### Finding the share of Sc replaced by Al that gives Sc3InN4 (C2/m) a wanted electronic permittivity

At which share of Sc replaced by Al does the electronic permittivity of Sc3InN4 (C2/m) reach 6.238, within 0.200? We answer this with PBE calculations in VASP. Keep in mind that runs can be done at 0, 33.3, 66.7 and 100 % and nowhere in between.

At 66.7 %, the first result is 7.489.
That is too high, and one run does not show which way to go, so we try 0 %. It gives 9.675.
The value moved the wrong way. On the other side, at 100 %, it is 6.185.
That is close enough to the target of 6.238, and we are done after three runs.